Using PBEsol in VASP, we search for the strain along [11-20] under uniaxial stress that gives AlAs (wurtzite) a volume per atom of 22.48 Å³, within 0.02 Å³. Only the settings -3.6, -2.4, -1.2 and 0 % were available for the calculations.

The search begins at 0 %, with a result of 22.91 Å³. The value so far is too high. Since stretching a crystal usually gives it more volume, the next setting should lie on the side that corrects this, so we try −2.4 %, which gives 22.63 Å³.

The straight line through the last two points meets the target at roughly −3.7 %. At −3.6 %, the closest available setting, the result is 22.48 Å³. With this result inside the tolerance, we can stop the search.